Here the question was which of 11 crystals of three elements reaches an elastic constant C33 of 306.02 GPa, to within 9.00 GPa. The candidates were done one after another with PBE in the unnamed plane-wave code.

We already have the volume per atom of each candidate from previous calculations. They are:

```json
[
  {"candidate": "In2MoO6", "structure": "P4_2/mnm", "volume per atom (Å³)": 12.7},
  {"candidate": "LiGaO2", "structure": "R-3m", "volume per atom (Å³)": 9.2},
  {"candidate": "TiWC2", "structure": "P4/mmm", "volume per atom (Å³)": 10.2},
  {"candidate": "SnSeS", "structure": "R3m", "volume per atom (Å³)": 26.3},
  {"candidate": "GaInS3", "structure": "P6_3/mmc", "volume per atom (Å³)": 21.8},
  {"candidate": "ZnGaCu2", "structure": "P4/mmm", "volume per atom (Å³)": 13.4},
  {"candidate": "Ga5In3N8", "structure": "P3m1", "volume per atom (Å³)": 13.3},
  {"candidate": "Al2TeC", "structure": "R3m", "volume per atom (Å³)": 19.6},
  {"candidate": "TaInO3", "structure": "R32", "volume per atom (Å³)": 15.3},
  {"candidate": "LaY4N5", "structure": "R-3m", "volume per atom (Å³)": 15.5},
  {"candidate": "HfTaN", "structure": "P4/nmm", "volume per atom (Å³)": 14.6}
]
```

For crystals of three elements, earlier results suggest a trend: the volume per atom and the elastic constant C33 tend to move in opposite directions, so those with a larger volume per atom mostly have a lower elastic constant C33. This guides which one to pick.

Starting with In2MoO6, the calculated elastic constant C33 is 332.39 GPa. This is more than the target, which points toward a larger volume per atom. ZnGaCu2, with 13.4 Å³, gives 112.27 GPa. That is too low, so the next candidate should have a smaller volume per atom: Ga5In3N8, with a volume per atom of 13.3 Å³. It gives 304.46 GPa. This is close enough to the target of 306.02 GPa, so the search ends here, after three runs.